The task is to find the pressure that brings the density of Bi2O3 (P-3m1) to 9.785 g/cm³, within 0.020 g/cm³. Calculations with PBE in VASP 6.6.1 answer it. We restrict the search to 0, 1.5, 3 and 4.5 GPa, since the setup allows runs at these settings only.

At 3 GPa, the first calculation yields 10.043 g/cm³. The current value is too high, and pressure raises the density. The next run therefore uses 1.5 GPa and returns 9.920 g/cm³.

By a linear estimate, the target lies at about −0.1 GPa. The run at 0 GPa, the nearest available setting, gives 9.792 g/cm³. This is within the tolerance, so the search ends.